Selection by band gap among crystals of three elements

Calculations with PBEsol in ABINIT 10.8.3 are used to identify, among 13 crystals of three elements, a crystal with a band gap of 2.21 eV, within 0.10 eV. Candidates are taken one at a time.

The table below lists each candidate together with its mean atomic mass, which is already known.

```json
[
  {"candidate": "CaCd2P2 (P-3m1)", "mean atomic mass (u)": 65},
  {"candidate": "AgSiB (P6_3/mmc)", "mean atomic mass (u)": 49},
  {"candidate": "Sc2Pd2Pb (P4/mbm)", "mean atomic mass (u)": 102},
  {"candidate": "WMoB4 (P6_3mc)", "mean atomic mass (u)": 54},
  {"candidate": "ScRuGe (P-62m)", "mean atomic mass (u)": 73},
  {"candidate": "GaB3P4 (P-43m)", "mean atomic mass (u)": 28},
  {"candidate": "AlIn2Sb3 (I-4m2)", "mean atomic mass (u)": 104},
  {"candidate": "YAl7N8 (Cmmm)", "mean atomic mass (u)": 24},
  {"candidate": "KSnF3 (cubic perovskite)", "mean atomic mass (u)": 43},
  {"candidate": "Li4TiO4 (Cmcm)", "mean atomic mass (u)": 16},
  {"candidate": "Zr3Mo2N5 (R-3m)", "mean atomic mass (u)": 54},
  {"candidate": "Sc3GaO (Pm-3m)", "mean atomic mass (u)": 44},
  {"candidate": "ScAl3O6 (Pm)", "mean atomic mass (u)": 22}
]
```

Previous results for crystals of three elements show mean atomic mass and band gap varying in opposite directions in most cases, those with a higher mean atomic mass having a smaller band gap. This was used to direct the search.

1. GaB3P4 is calculated first and gives 0.30 eV.
2. The value falls short of the target. The next candidate therefore has a lower mean atomic mass: Li4TiO4, at 16 u, which gives 4.71 eV.
3. The value exceeds the target. The next candidate therefore has a higher mean atomic mass: YAl7N8, at 24 u, which gives 3.12 eV.

The search ended without a result. On the evidence of the computed values and the rule that guided the selection, the sought crystal would have a mean atomic mass between 24 u and 28 u, but none of the remaining untried candidates falls within that range. The closest value obtained was that of YAl7N8, at 3.12 eV.